Goal: a Young's modulus of 171 GPa (within 6 GPa) for InAlN2 (R-3m), reached by changing the share of Al replaced by Ga. Calculations were done with PET-OMat-S in UPET. Only the settings 0, 33.3, 66.7 and 100 % were available for the runs.

The search began at 33.3 %. The result was 258 GPa. Too high. With only one point the direction was unclear, so we ran a second calculation at 66.7 %, which gave 221 GPa. The change was in the right direction and not large enough, so the next run went further, to 100 %, giving 175 GPa. The value was within the tolerance, so we stopped after three runs.